## Setting the volume per atom of BaCaCl2F2 (P4mm) by strain along [001] under uniaxial stress

Sought here is the strain along [001] under uniaxial stress at which BaCaCl2F2 (P4mm) attains a volume per atom of 18.76 Å³, within 0.01 Å³, as calculated with LDA in VASP 6.6.1. Runs are restricted to -1.6, -0.8, 0, +0.8 and +1.6 %, and no intermediate settings can be computed.

At 0 %, the first run gives 18.72 Å³. It is known that stretching a crystal usually gives it more volume. As the current value is too low, the next setting is +1.6 %, and it gives 18.80 Å³. Drawing a straight line through the last two results puts the target near +0.80 %, so the next run is at +0.8 %. It gives 18.76 Å³. With this, the search is complete after three runs.